The target is a mean nearest-neighbour distance of 2.7292 Å for VPt3 (Cu3Au type), with a tolerance of 0.0020 Å. The setting varied is biaxial strain in the (111) plane. Each run is a PET-OMat-S calculation in UPET. Calculations can be run at -1.5, -1, -0.5 and 0 % and at no other settings.

The first calculation is done at −1 %. It gives 2.7420 Å.

The value so far is too high. It is known that stretching a crystal usually moves its atoms apart. The next setting is therefore −1.5 %. It gives 2.7281 Å.

The result meets the target within the tolerance. No further runs are needed.